Using PBEsol in Quantum ESPRESSO, I looked for the thickness of a film with (11-20) faces at which the mean nearest-neighbour distance of InN (wurtzite) equals 2.110 Å to within 0.003 Å. The settings available to me were limited to 3.5, 5.3, 7.1 and 8.8 Å.

I began with 5.3 Å, which gives 2.087 Å. That is too low, and one run does not tell me which way to go, so I tried 7.1 Å next. It gives 2.093 Å.

Still not there, although the trend is right. A step further, to 8.8 Å, gives 2.110 Å. This is within the tolerance, so the search is over.

The following table collects each of the runs mentioned so far, from first to last.

| thickness (Å) | mean nearest-neighbour distance (Å) |
|---|---|
| 5.3 | 2.087 |
| 7.1 | 2.093 |
| 8.8 | 2.110 |